For MnInO3 (Cm), the strain along [100] under uniaxial stress is varied until the density is within 0.01 g/cm³ of 6.27 g/cm³. The runs use PBEsol in VASP 6.6.1. No runs can be made at settings other than -2.4, -1.2, 0, +1.2 and +2.4 %.

The search begins at 0 %, which gives 6.32 g/cm³. The last result is too high. Given that stretching a crystal usually lowers its density, the search moves to +2.4 %. This setting yields 6.27 g/cm³. With this result the target of 6.27 g/cm³ is met within the tolerance, after two runs in total.